Which biaxial strain in its plane gives PtO2 (single layer) a maximum zone-centre phonon frequency without LO shift of 594.22 cm⁻¹, within 2.00 cm⁻¹? We answer this with PBEsol calculations in VASP. We restrict the search to -1.6, -0.8, 0, +0.8 and +1.6 %, since these are the only settings at which a run is possible.

We start with +0.8 % and obtain 571.18 cm⁻¹. That is too low, and one run does not show which way to go, so we try −0.8 %. It gives 587.81 cm⁻¹. The last two runs, joined by a straight line, put the target at about −1.42 %. We take −1.6 % as the nearest setting and find 595.06 cm⁻¹. The result matches 594.22 cm⁻¹ within the tolerance, which ends the search.